Which of the crystals that contain silicon reaches a target maximum atomic spin moment

Among 12 crystals that contain silicon, we look for a crystal whose maximum atomic spin moment equals 1.510 μB within 0.080 μB. Each candidate is calculated in turn with PBEsol in ABINIT 10.8.3. Earlier calculations provide the density of states near the Fermi level for every candidate, as the following table shows.

```
candidate  structure  DOS within 0.2 eV of the Fermi level (states/eV per atom)
Fe3Si          Fm-3m                                                       0.84
MnCo2Si      Heusler                                                       0.30
CeSi            Pnma                                                       3.21
VSiSnC          P3m1                                                       0.58
FeSi       rock salt                                                       1.43
FeSi        P6_3/mmc                                                       1.11
MnSi           P2_13                                                       0.65
CoSi       CsCl type                                                       0.90
SrFeSiO2      P4/mmm                                                       0.51
Fe4Si3Sn          R3                                                       0.87
VMnSi2          P2_1                                                       0.78
Fe4Si3Pb          R3                                                       0.86
```

Earlier results for crystals that contain silicon show that those with a higher density of states near the Fermi level mostly have a smaller maximum atomic spin moment, and this trend guides the choice among the candidates.

Starting with CeSi, we find a maximum atomic spin moment of 0.427 μB. This is too low, so we turn to a crystal with a lower density of states near the Fermi level: FeSi (rock salt), with 1.43 states/eV per atom, gives 1.250 μB. The last two results place the target at a density of states near the Fermi level of about 0.87 states/eV per atom on a straight line. Nearest among the remaining crystals is Fe4Si3Sn (0.87 states/eV per atom), which gave 1.382 μB. A linear estimate from the last two points suggests a density of states near the Fermi level near 0.33 states/eV per atom. The closest remaining candidate is MnCo2Si, at 0.30 states/eV per atom, giving 2.868 μB. The straight line through the last two results meets the target at a density of states near the Fermi level of about 0.82 states/eV per atom, so Fe3Si, with 0.84 states/eV per atom, comes next. It gives 2.481 μB. Being above the target, this points to a crystal with a higher density of states near the Fermi level, and Fe4Si3Pb, at 0.86 states/eV per atom, yields 1.510 μB. This crystal is the one sought, and the search ends.